# Finding the pressure that gives Mg2Pb (antifluorite) a set density

The task is to set the pressure so that the density of Mg2Pb (antifluorite) is 5.79 g/cm³, give or take 0.03 g/cm³. We use r2SCAN calculations in VASP. Only the following settings are possible for the runs: 0, 2, 4 and 6 GPa.

The first result, at 0 GPa, is 5.36 g/cm³. The value so far is too low. We know that pressure raises the density. So the next run used 4 GPa. It gave 5.80 g/cm³. That is close enough to the target of 5.79 g/cm³. The search stops here.